Finding the biaxial strain in the (11-20) plane at which NaAg2IBr2 (P3m1) reaches a wanted band gap

At which biaxial strain in the (11-20) plane does the band gap of NaAg2IBr2 (P3m1) reach 1.55 eV, within 0.01 eV? We answer this with PBE calculations in SIESTA 5.4.2. We used structures previously relaxed at the PBEsol level. Runs can be performed at 0, +1, +2 and +3 %, but not at any intermediate setting.

A first run at 0 % gives 1.63 eV. Starting from an extreme setting, the first result came out too high. This leaves the settings on one side only, and the next run, with +1 %, yields 1.57 eV. The trend is right but the step was too short, so we run at +2 % and get 1.52 eV. Between the neighbouring settings +1 % and +2 % the result passes through 1.55 eV, yet neither run falls within the tolerance. Of the two, +1 % is closer, giving 1.57 eV. Interpolating linearly, we expect the target at roughly +1.4 %.